Which of the films that contain tellurium has the electron affinity we are after?

Which of 14 films that contain tellurium has an electron affinity of 3.41 eV, within 0.03 eV? To find out, we calculate the electron affinity with PBEsol in Quantum ESPRESSO 7.5, one candidate at a time.

From previous calculations, the candidates have these values of band gap:

\begin{tabular}{lrrr}
\hline
candidate & crystal structure & film & band gap (eV) \\
\hline
SnPbTeS(11-20) & R3m & 6.5 Å & 0.34 \\
Cd4HgTe5(100) & Imm2 & 9.2 Å & 1.21 \\
Cd3Hg2Te5(100) & I-4m2 & 4.6 Å & 1.46 \\
MgZnTe2(11-20) & P3m1 & 6.6 Å & 2.20 \\
Zn5TeSe3S(010) & Imm2 & 6.0 Å & 1.50 \\
Cu2GeTe3(100) & Imm2 & 4.3 Å & 0.42 \\
HgCdTe2(11-20) & P3m1 & 4.6 Å & 1.90 \\
AuAsTe2(11-20) & P3m1 & 7.0 Å & 0.15 \\
Sc2GeTe2Se2(100) & Imm2 & 8.4 Å & 0.40 \\
CdHg4Te5(11-20) & R3m & 9.2 Å & 0.72 \\
Cd2Pb3Te2S3(11-20) & R3m & 6.3 Å & 0.30 \\
Zn4TeS3(11-20) & P3m1 & 5.9 Å & 2.18 \\
CdPbTe2(11-20) & R-3m & 4.4 Å & 0.99 \\
PbTe(001) & rock salt & 19.3 Å & 0.92 \\
\hline
\end{tabular}

Among films that contain tellurium, a larger band gap has mostly gone together with a smaller electron affinity in earlier results. That helps decide which candidate to try.

Cd2Pb3Te2S3(11-20) goes first, and its electron affinity comes out at 4.30 eV.

The value lies above the target. A crystal with a larger band gap should help, so MgZnTe2(11-20) (2.20 eV) is next, giving 3.40 eV.

With this result, the search is over: this is the crystal we wanted, found after two runs.